Aim: among 14 crystals that contain lead, find one with a volume per atom of 24.53 Å³, within 0.80 Å³. Candidates are calculated one by one with r2SCAN in VASP 6.6.1.

Already known for all candidates is the mean atomic mass:

| candidate | structure | mean atomic mass (u) |
|---|---|---|
| Si2Ge2PbC | Imm2 | 70 |
| SrPbPBr | Pmm2 | 101 |
| Si2PbC3 | P3m1 | 50 |
| HfNbPb2O6 | P4/mmm | 78 |
| Sr2SnPbO6 | I4/m | 60 |
| ZnSn2Pb3Te6 | P4mm | 141 |
| TaPbSe2 | P-6m2 | 137 |
| SnPbTeSe | R3m | 133 |
| PbF2 | fluorite | 82 |
| BaSr2Hf4PbO12 | P4/mmm | 71 |
| RuPbAsP | P3m1 | 104 |
| Tl4PbTe3 | I4/mcm | 176 |
| HgSn2Pb2Te5 | P4mm | 149 |
| CdPbO3 | R-3c | 74 |

Since a higher mean atomic mass has mostly meant a larger volume per atom for crystals that contain lead in earlier results, the next candidate is picked by its mean atomic mass.

The first candidate, CdPbO3, gives 14.59 Å³.

Since the result falls short of the target, the next candidate is chosen with a higher mean atomic mass. This is RuPbAsP, with a mean atomic mass of 104 u, and its calculation yields 24.32 Å³.

The result meets the target of 24.53 Å³, which ends the search with this crystal.